**Target volume per atom of YAs (rock salt) and the corresponding share of As replaced by P**

The task is to find the share of As replaced by P at which the volume per atom of YAs (rock salt) reaches 23.18 Å³, to within 0.09 Å³. Calculations with PBEsol in Quantum ESPRESSO are used to answer it. Calculations can only be run at the following settings: 0, 33.3, 66.7 and 100 %.

A first calculation at 100 % yields 21.96 Å³. The first result, taken at the end of the range, falls short of the target. That leaves settings on one side only, and 66.7 % is tried next, giving 22.55 Å³.

The last two runs, joined by a straight line, point to about 31 %. The run at 33.3 %, the nearest available, gives 23.15 Å³. The result is within tolerance of the target of 23.18 Å³, and the search closes here.